# Volume per atom of MoB2 (P6_3/mmc) versus biaxial strain in the (11-20) plane: search for a target value

The volume per atom of MoB2 (P6_3/mmc) should reach 9.58 Å³, within 0.03 Å³. The biaxial strain in the (11-20) plane needed for this is found by PBEsol calculations in VASP 6.6.1. Results can be obtained for 0, +1.5, +3 and +4.5 %, but not for intermediate or other settings.

At 0 %, the first run yields 9.39 Å³. The result so far is too low. The search continues on the side indicated by the fact that stretching a crystal usually gives it more volume, with +1.5 % giving 9.59 Å³. With the target of 9.58 Å³ met within tolerance, no further run is needed. The search took two runs.